GaIn4As2P3 (R3m): finding the biaxial strain in the (0001) plane that gives the wanted mean nearest-neighbour distance

This search looks for the biaxial strain in the (0001) plane giving GaIn4As2P3 (R3m) a mean nearest-neighbour distance of 2.532 Å, with a tolerance of 0.002 Å. Each run is a GFN1-xTB calculation in tblite. Worth bearing in mind that runs are limited to -2.4, -1.2, 0, +1.2 and +2.4 %.

Starting at 0 %, the result is 2.539 Å.

Because stretching a crystal usually moves its atoms apart, and the current value is too high, -1.2 % is the setting to try next. It gives 2.531 Å.

This meets the target of 2.532 Å to within the tolerance, and the search ends.

For the record, interpolation gives about -1.05 % as the setting for exactly 2.532 Å.